Using PBE as run in SIESTA, calculations are performed for HfVO4 (Cmmm) at several values of the strain along [100] under uniaxial stress until its density lies within 0.01 g/cm³ of 7.03 g/cm³. The calculations are possible at the settings -0.8, 0, +0.8 and +1.6 % and at no others.

As a starting point, a run at 0 % yields 7.10 g/cm³. Stretching a crystal usually lowers its density, as is known from physics. With the current value too high, this fixes the side on which the next setting lies, and +1.6 % was therefore run. Its result was 7.03 g/cm³. This is within the tolerance, and the search ends here after two runs.